Using r2SCAN in the unnamed code, we calculate the ionisation energy of one candidate after another from 13 films with (100) faces until one comes within 0.1 eV of 8.1 eV. The following table shows the band gap of the candidates, as found in earlier calculations.

```
candidate        crystal structure              film  band gap (eV)
BaZn2P2(100)                I4/mmm             4.0 Å          1.552
GaAlN2(100)                  P-4m2             7.9 Å          2.254
CoSbS(100)                  Pmn2_1             3.6 Å          0.332
ZnCd2Te3(100)                 Imm2             6.7 Å          1.990
AlGa2As3(100)                 Imm2             4.0 Å          2.037
BeAg2SnS4(100)                 I-4            14.1 Å          1.695
Sc3GaN4(100)                I4/mmm             4.5 Å          1.673
Mg2AlAgS4(100)               I-42m             5.7 Å          2.032
Mg2SbN3(100)                Cmc2_1             5.1 Å          1.714
Si3Ge(100)                      C2  13.5 Å, H-capped          0.189
Zn5TeSe2S2(100)               Imm2             8.0 Å          1.990
Sc5AlN6(100)                  C2/m            19.9 Å          0.470
TiSiO4(100)                   Cmmm             6.3 Å          3.615
```

Within films with (100) faces, earlier calculations suggest that a larger band gap usually comes with a higher ionisation energy. That tendency guides which candidate is tried next.

The search begins with CoSbS(100), for which the calculation gives 4.9 eV. The result is below the target. We therefore move to a larger band gap and take GaAlN2(100) (2.254 eV), which gives 5.7 eV. Since the value falls short of the target, the next candidate should have a larger band gap. This is TiSiO4(100), at 3.615 eV, which yields 8.1 eV. The result fits the target, so this is the crystal in question. In all, three runs were made.